The task is to determine the pressure that brings the lattice parameter c of FeNi (P4/mmm) to 3.5015 Å within 0.0020 Å. All runs use PBEsol in VASP 6.6.1. Only the settings 0, 2, 4 and 8 GPa can be run.

A first calculation at 2 GPa returns 3.5262 Å. Value so far: too high. Known behaviour: pressure usually shortens the lattice parameters. Next setting: 8 GPa, result 3.5025 Å. This meets the target. Final setting: 8 GPa. Final value: 3.5025 Å. Runs used: two runs.